Using PBEsol in VASP 6.6.1, candidates from 15 films that contain lutetium are calculated one after another until one has an ionisation energy of 4.74 eV, within 0.20 eV. Known mean nearest-neighbour distance of the candidates, from earlier calculations, is listed below.

| candidate | crystal structure | film | mean nearest-neighbour distance (Å) |
|---|---|---|---|
| NaLuS2(11-20) | R-3m | 3.9 Å | 2.567 |
| LuPO4(110) | I4_1/amd | 9.6 Å | 1.663 |
| LuNiP(110) | half-Heusler | 8.2 Å | 2.379 |
| LuVO4(110) | I4_1/amd | 7.4 Å | 1.791 |
| La2LuYO6(11-20) | P3m1 | 3.8 Å | 2.148 |
| LuCuS2(11-20) | P3m1 | 7.6 Å | 2.317 |
| LuInO3(0001) | R-3 | 9.8 Å | 2.108 |
| CsLuS2(11-20) | P6_3/mmc | 9.9 Å | 2.773 |
| LuYO3(11-20) | P3m1 | 3.6 Å | 2.072 |
| LuTaO4(010) | P2/c | 10.8 Å | 1.953 |
| LuNbO4(110) | I4_1/amd | 5.0 Å | 1.903 |
| Lu2O3(0001) | P-3m1 | 16.9 Å | 2.196 |
| LuN(001) | rock salt | 11.7 Å | 2.286 |
| LuF3(10-10) | P-3m1 | 9.9 Å | 2.162 |
| LuScNi2Sb2(11-20) | R3m | 4.3 Å | 2.461 |

Among films that contain lutetium, a larger mean nearest-neighbour distance has mostly gone with a lower ionisation energy in earlier results, and the choice follows this.

LuInO3(0001) is run first and yields 3.84 eV.

To bring the value up, LuTaO4(010) follows, whose mean nearest-neighbour distance of 1.953 Å is smaller. Result: 7.71 eV.

A linear estimate gives a mean nearest-neighbour distance of about 2.072 Å. The closest remaining candidate is LuYO3(11-20), at 2.072 Å, with 4.71 eV.

This is the crystal the search was for, and no further candidate is checked.